Question: which of the 12 crystals of the CsCl type has a linear thermal expansion coefficient at 300 K of 16.92 ×10⁻⁶/K, within 0.60 ×10⁻⁶/K? I calculate the linear thermal expansion coefficient at 300 K with PBEsol in VASP 6.6.1, one candidate at a time.

For each candidate the Debye temperature is already known from earlier calculations, as follows.

```json
[
  {"candidate": "CaCd", "elastic Debye temperature (K)": 233},
  {"candidate": "SrLi", "elastic Debye temperature (K)": 187},
  {"candidate": "TaMo", "elastic Debye temperature (K)": 331},
  {"candidate": "MnSi", "elastic Debye temperature (K)": 652},
  {"candidate": "GaCo", "elastic Debye temperature (K)": 421},
  {"candidate": "NbMo", "elastic Debye temperature (K)": 403},
  {"candidate": "YCu", "elastic Debye temperature (K)": 299},
  {"candidate": "InNi", "elastic Debye temperature (K)": 294},
  {"candidate": "AlNi", "elastic Debye temperature (K)": 529},
  {"candidate": "VMo", "elastic Debye temperature (K)": 414},
  {"candidate": "MgSc", "elastic Debye temperature (K)": 395},
  {"candidate": "TiRe", "elastic Debye temperature (K)": 349}
]
```

I go by a trend from earlier results for crystals of the CsCl type: the ones with a higher Debye temperature mostly have a smaller linear thermal expansion coefficient at 300 K. The first crystal I calculate is VMo, with a linear thermal expansion coefficient at 300 K of 6.14 ×10⁻⁶/K. The result is too low. Next is SrLi, with a Debye temperature of 187 K, which is lower. It gives 26.93 ×10⁻⁶/K. Taking the last two results as a straight line, the target lies at a Debye temperature near 296 K, so I calculate InNi (294 K) next: 17.26 ×10⁻⁶/K. That is the one. I stop here.